For ReMo3Te4S4 (Pm), the question is which biaxial strain in the (001) plane brings the density to 7.14 g/cm³ within 0.01 g/cm³. Calculations with r2SCAN+D3(BJ) in GPAW were used to find out. It should be said that runs could only be carried out at 0, +0.8, +1.6 and +2.4 %, and no intermediate settings were considered.

Starting at 0 % gives a value of 7.26 g/cm³. It is known that stretching a crystal usually lowers its density. As the result up to this point was too high, this pointed towards +0.8 %, which gave 7.20 g/cm³.

The last two runs, joined by a straight line, point to about +1.60 %. At +1.6 %, the closest setting to that, the value is 7.14 g/cm³. Since this is within the tolerance, the search stopped at this point, having taken three runs.